Data for ZrO2 (I4_1/amd): minimum direct gap against biaxial strain in the (001) plane

Sought: the biaxial strain in the (001) plane that gives ZrO2 (I4_1/amd) a minimum direct gap of 4.02 eV, within 0.02 eV. All runs were made with PBE in FLEUR MaX-R8.1. The structures used here were obtained beforehand by relaxation with PBEsol. No settings other than -1.5, 0, +1.5 and +3 % were considered in the calculations.

First, a run at 0 % is performed, giving 4.17 eV. The result lies above the target. To find the direction, a second run is performed at -1.5 %, which yields 4.33 eV. The last two runs, joined by a straight line, place the target at about +1.4 %. At +1.5 %, the nearest setting available, 4.03 eV is obtained. The target of 4.02 eV is met at +1.5 %, with 4.03 eV, after three runs.

The runs are summarized in the following table in the order in which they were made.

```
strain (%)  minimum direct gap (eV)
0                              4.17
-1.5                           4.33
1.5                            4.03
```